### Target linear thermal expansion coefficient at 300 K search across crystals of space group I4/mcm

This search covers 11 crystals of space group I4/mcm. The aim is a linear thermal expansion coefficient at 300 K of 35 ×10⁻⁶/K, within 1 ×10⁻⁶/K, calculated with PBEsol in VASP, one crystal after another.

Below, the table gives each candidate with its shear modulus from earlier calculations.

| candidate | shear modulus (GPa) |
|---|---|
| InTlTe2 | 16 |
| Hf2Si | 106 |
| Hf2Ge | 101 |
| Ta2Si | 116 |
| KInSe2 | 14 |
| KAuF4 | 10 |
| Ta2Co | 84 |
| Ti2Fe | 23 |
| Ni2B | 113 |
| KInTe2 | 12 |
| Cr2B | 200 |

The choice follows a trend from earlier results: in crystals of space group I4/mcm, the shear modulus and linear thermal expansion coefficient at 300 K mostly move in opposite directions, so a higher shear modulus points to a smaller linear thermal expansion coefficient at 300 K.

The calculation for Cr2B, our first pick, gives 6 ×10⁻⁶/K.

Too low. We pick Ti2Fe with a lower shear modulus of 23 GPa and obtain 7 ×10⁻⁶/K.

Below target, so a lower shear modulus is next: KAuF4 (10 GPa) gives 36 ×10⁻⁶/K.

This crystal is the one the search looks for, so it stops here.